Question: at which biaxial strain in the (010) plane does the volume per atom of HfGe2N4 (Pm) reach 14.804 Å³, within 0.050 Å³? We answer this with PBEsol calculations in GPAW. Runs are only possible at 0, +1.5, +3 and +4.5 %.

Starting point: 0 %. This gives 13.816 Å³. So far the result is too low. From physics, stretching a crystal usually gives it more volume. The next setting is chosen on the side this points to. +3 % gives 14.446 Å³. A linear estimate from the last two points puts the target near +4.7 %. We run +4.5 %, the closest setting. It gives 14.780 Å³. That is close enough to 14.804 Å³. We stop after three runs.